Searching crystals with the zinc-blende structure for a wanted lattice parameter a

The question is which of 9 crystals with the zinc-blende structure has a lattice parameter a of 5.663 Å, within 0.070 Å. It is answered by calculating the lattice parameter a of the candidates one by one, with AM05 in VASP. Each candidate has a known mean atomic mass, and these values are listed in the following table.

| candidate | mean atomic mass (u) |
|---|---|
| GePb | 140 |
| ZnSe | 72 |
| GeSn | 96 |
| GaAs | 72 |
| GaN | 42 |
| CdSe | 96 |
| BSb | 66 |
| HgSe | 140 |
| BN | 12 |

Among crystals with the zinc-blende structure, a higher mean atomic mass has mostly been found together with a larger lattice parameter a in earlier results. The search is guided by this rule.

1. To begin with, the lattice parameter a of GeSn is calculated. It is 6.140 Å.
2. This result is too high, so a crystal with a lower mean atomic mass is chosen next: ZnSe, whose mean atomic mass is 72 u. It gives 5.653 Å.

Since the result is close enough to the target, 5.663 Å, this crystal is taken as the answer.